Searching crystals that contain arsenic for a given band gap

Using HSE06 calculations in the unnamed plane-wave code, one crystal at a time, we look among 11 crystals that contain arsenic for a band gap of 0.61 eV, within 0.06 eV. Before these calculations, the structures were relaxed with r2SCAN, a different method. We begin with the mean atomic mass, already known for each candidate and collected in the table.

| candidate | mean atomic mass (u) |
|---|---|
| GaB2As3 (P3m1) | 52.68 |
| In2AsP (P-4m2) | 83.88 |
| In5SbAsP3 (R3m) | 86.37 |
| AlIn5Sb4As2 (Pm) | 103.16 |
| MoAs2 (C2/m) | 81.93 |
| In7Sb6As (R3m) | 114.94 |
| AlGa3As2P2 (R3m) | 55.99 |
| Al2SbAs (Pmn2_1) | 62.66 |
| Ga2In3As3P2 (R3m) | 77.06 |
| Al2GaInSbAs3 (Cm) | 73.13 |
| Al7Sb6As (R3m) | 71.03 |

For crystals that contain arsenic, earlier results indicate that mean atomic mass and band gap mostly run against each other. A higher mean atomic mass tends to mean a smaller value of band gap, and we let this steer the search. We start with GaB2As3, for which the calculation gives 0.81 eV. This is too high, so we turn to a crystal with a higher mean atomic mass: Al2SbAs, whose mean atomic mass is 62.66 u. It gives 1.45 eV. This time the rule of thumb fails: Al2SbAs lies further from the target than before, so the mean atomic mass cannot be all that counts. The search continues. Since the result is too high, we choose In5SbAsP3, whose mean atomic mass of 86.37 u is higher. The calculation gives 0.00 eV. A linear estimate from the last two points places the target at a mean atomic mass of roughly 76.40 u. We therefore take Ga2In3As3P2 (77.06 u), the nearest of those left, and obtain 0.65 eV. We have therefore found the crystal we were looking for, after four runs in total.